We look for a crystal among 13 crystals that contain carbon whose minimum direct gap is 0.63 eV, to within 0.10 eV. Candidates are calculated one by one with rev-vdW-DF2 in CP2K.

For each candidate, the formation energy from earlier calculations is as follows.

```
candidate       formation energy (eV/atom)
SiPbC2 (P-6m2)                      1.5891
SnC3 (P-4m2)                        1.5461
GeC3 (P-4m2)                        0.8724
AuCSN (R3m)                         0.4516
GeSiC2 (R3m)                        0.3260
HfSiC2 (P3m1)                      -0.1709
SrAs2C (R-3m)                       0.2170
SrCN2 (R-3m)                       -0.9527
HfSiC2 (R3m)                       -0.1051
SiC (P6_3mc)                       -0.2558
Si5GeC4 (I-4)                       0.0573
LiCSN (R3m)                        -0.4184
ZrSiC2 (P3m1)                      -0.0803
```

For crystals that contain carbon, earlier results suggest that a higher formation energy usually comes with a smaller minimum direct gap, and the search follows this.

First we calculate HfSiC2 (R3m), which gives 1.27 eV.

Since the result exceeds the target, the next choice is GeSiC2, whose formation energy of 0.3260 eV/atom is higher. It yields 2.10 eV.

The rule of thumb fails for GeSiC2, whose result lies further from the target. So the formation energy is not the only thing that counts. We continue the search. Since the result exceeds the target, the next choice is GeC3, whose formation energy of 0.8724 eV/atom is higher. It yields 1.48 eV.

The value is too high, which points to a higher formation energy. The next choice, SnC3 at 1.5461 eV/atom, yields 0.60 eV.

This crystal meets the target of 0.63 eV, and the search stops after four runs.